We look for the pressure at which SnS2 (CdI2 type) has a Young's modulus of 62.8 GPa. A deviation of up to 0.6 GPa is accepted. Each run is a PBE+D3(BJ) calculation with Quantum ESPRESSO 7.5. Runs can be done at 0, 0.5, 1 and 1.5 GPa and nowhere else. Any answer has to come from one of these settings.

Run 1 is at 0 GPa and gives 58.0 GPa. Run one sat at the edge of the available settings. The value it gave was too low. So the search can only move one way from here. Next up is 0.5 GPa, which gives 62.9 GPa. This matches 62.8 GPa within the tolerance. No further runs are needed.